**A target density of states near the Fermi level among crystals of two elements**

The search covers 12 crystals of two elements and seeks a density of states near the Fermi level of 0.31 states/eV per atom, within 0.02 states/eV per atom. Each step is one PBE+D3 calculation in GPAW.

The mean nearest-neighbour distance of each candidate is known from earlier calculations and listed below.

| candidate | structure | mean nearest-neighbour distance (Å) |
|---|---|---|
| ZnS | rock salt | 2.527 |
| InSe | rock salt | 2.929 |
| GaAs | NiAs type | 2.686 |
| BaSi | Cmcm | 2.933 |
| BaHg | CsCl type | 3.594 |
| BiSb | zinc blende | 3.059 |
| CaHg | CsCl type | 3.252 |
| NaIn2 | I4/mmm | 3.252 |
| ZnAu | R-3m | 2.752 |
| LaP | rock salt | 3.003 |
| InTe | rock salt | 3.109 |
| ZnAg | CsCl type | 2.729 |

The choice uses a trend from earlier results for crystals of two elements: where the mean nearest-neighbour distance is larger, the density of states near the Fermi level is mostly higher.

For BiSb, the first candidate, the density of states near the Fermi level is 0.51 states/eV per atom.

Since the value is too high, the next candidate has a smaller mean nearest-neighbour distance: ZnAg, with 2.729 Å. Result: 0.25 states/eV per atom.

The last two results give a linear estimate of about 2.805 Å for the mean nearest-neighbour distance. Among the rest, ZnAu (2.752 Å) is nearest. It gives 0.30 states/eV per atom.

That is the crystal we were looking for, found after three runs.